Calculations with MACE-MPA-0 in MACE 0.3.16 are performed on one candidate at a time to find which of 12 crystals of space group P-3m1 has a mean nearest-neighbour distance of 2.80 Å, within 0.03 Å.

The following table gives the mean atomic mass of every candidate, which is known in advance.

```
candidate   mean atomic mass (u)
RhRu                      101.99
Li2AlRhO4                  25.97
Zr2HfN3                    67.16
Cd3TeS2                    88.16
Zr2Hf2CN3                  74.18
K3NaCr2O8                  26.59
ZrHfN2                     74.43
ZrHfTiN3                   59.93
TaNbN2                     75.47
CuAu5Sn6                  146.72
Ba3ZrSn2O9                 58.98
Sr3TiNb2O9                 42.70
```

Among crystals of space group P-3m1, a higher mean atomic mass has been found in earlier results to go mostly with a larger mean nearest-neighbour distance, and the selection was guided accordingly.

The first crystal examined is TaNbN2, and its mean nearest-neighbour distance is 2.21 Å.

The result lies below the target. Accordingly, CuAu5Sn6, whose mean atomic mass of 146.72 u is higher, is calculated next and gives 2.80 Å.

This crystal meets the target within the tolerance and is thus the one being looked for.